Which of 15 crystals that contain silicon has an elastic constant C11 of 368 GPa, within 10 GPa? I worked through them one at a time with SevenNet-0 calculations in SevenNet 0.13.0. I collected the volume per atom of the candidates from earlier calculations in this table:

| candidate | structure | volume per atom (Å³) |
|---|---|---|
| MnSiO3 | R-3 | 9.88 |
| Si3C | R3m | 14.47 |
| Ti3Co3SiGe2 | P-6 | 13.55 |
| Ni3Si5Bi | P3m1 | 15.46 |
| HfTiIn2Si2 | P-3m1 | 18.79 |
| Si9Ge | R3m | 20.68 |
| SiC | zinc blende | 10.49 |
| Fe13Si3 | Pm-3m | 11.23 |
| Ru6Si2B | P-62m | 12.52 |
| ZrHfSiGeO8 | I-4m2 | 11.60 |
| ZrSiGeSnO8 | I-4m2 | 11.69 |
| TaSi3Ge4 | P-43m | 22.93 |
| ZnCo2Si | P4/mmm | 11.37 |
| Si5Sn2Pb | P-42m | 26.52 |
| ZrSi3C4 | P3m1 | 11.81 |

Earlier results for crystals that contain silicon suggest that the elastic constant C11 is mostly lower when the volume per atom is larger. That guided my choice.

I began with SiC. Its elastic constant C11 comes out at 303 GPa.

That is too low. The next candidate has a smaller volume per atom. It is MnSiO3, at 9.88 Å³, and it gives 364 GPa.

That matches 368 GPa, so this is the crystal I was after, found in two runs.